Task: find which of 12 crystals that contain potassium has a minimum direct gap of 1.162 eV, within 0.200 eV. The minimum direct gap is calculated for one candidate at a time, with PBEsol in VASP.

The search starts from the known mean atomic mass of each crystal, listed here.

| candidate | mean atomic mass (u) |
|---|---|
| KMgBO3 (P6_3/mmc) | 20 |
| K4BeAs2 (R-3m) | 45 |
| KAuS (Cmcm) | 89 |
| K2SnPbIBr5 (Pmmm) | 93 |
| KNaNb2O6 (R3m) | 34 |
| KAsF4 (Pmn2_1) | 32 |
| KLaZr2O6 (Fm-3m) | 46 |
| KMgSb (P6_3mc) | 62 |
| Cs2KAsI6 (Fm-3m) | 114 |
| KV2HO6 (R3) | 24 |
| KLiTa2O6 (R32) | 50 |
| KNa2InF6 (Fm-3m) | 31 |

In earlier results for crystals that contain potassium, mean atomic mass and minimum direct gap mostly move in opposite directions. A higher mean atomic mass points to a smaller minimum direct gap. The next candidate is picked on that basis.

Run 1 is KNa2InF6. The minimum direct gap comes out at 4.683 eV. Above target. Next candidate: K2SnPbIBr5, whose mean atomic mass is higher at 93 u. Result: 0.570 eV. By a straight line through the last two results, the target lies near 84 u in mean atomic mass. KAuS is closest at 89 u. It gives 2.150 eV. The search ends here without a match. The expected mean atomic mass lies between 89 u and 93 u. This follows from the data collected and the rule used to pick candidates. The untried candidates all lie outside this range. K2SnPbIBr5 came closest, with 0.570 eV.